### Screening crystals of space group P-62m by density

Target: a density of 13.16 g/cm³, tolerance 0.30 g/cm³, among 10 crystals of space group P-62m. The calculations use r2SCAN in VASP and treat one candidate at a time. The mean atomic mass of each candidate, known beforehand, appears below.

```json
[
  {"candidate": "NaO", "mean atomic mass (u)": 19.49},
  {"candidate": "K5NaSe3", "mean atomic mass (u)": 50.60},
  {"candidate": "Ti3Co3Si2Pb", "mean atomic mass (u)": 64.86},
  {"candidate": "HfAlNi", "mean atomic mass (u)": 88.06},
  {"candidate": "Ni2Ge", "mean atomic mass (u)": 63.34},
  {"candidate": "Zr6In2Ni", "mean atomic mass (u)": 92.85},
  {"candidate": "Ti3Co3Si2Sn", "mean atomic mass (u)": 55.03},
  {"candidate": "TaC", "mean atomic mass (u)": 96.48},
  {"candidate": "CaAgAs", "mean atomic mass (u)": 74.29},
  {"candidate": "Ti3Co3Si2Ge", "mean atomic mass (u)": 49.91}
]
```

Among crystals of space group P-62m, earlier results show that a higher mean atomic mass mostly goes with a higher density. This guides the choice. The first calculation treats HfAlNi and yields 9.52 g/cm³. The value is too low. Next comes TaC, with a higher mean atomic mass of 96.48 u, and it gives 13.17 g/cm³. The value falls within the tolerance, which makes this the crystal the search looks for.